Share of Se replaced by S and the mean nearest-neighbour distance of AlGaIn2Se6 (R3): locating a target value

We want the mean nearest-neighbour distance of AlGaIn2Se6 (R3) to be 2.573 Å, within 0.020 Å. The question is which share of Se replaced by S gives this. Calculations with PBE in GPAW 26.7.0 answer it. Calculations are available only at 0, 33.3, 50, 83.3 and 100 %.

The first setting is 83.3 %. The value there is 2.472 Å. Too low. With one point we cannot tell which way to move. So we try 33.3 %. The result is 2.512 Å.

The direction was right. The step was too small. A run at 0 % gives 2.610 Å. No setting meets the tolerance. The target 2.573 Å falls between the results for 0 % and 33.3 %, which are neighbouring settings. The closer of the two is 0 %. It gives 2.610 Å. A linear estimate puts the target at about 13 %.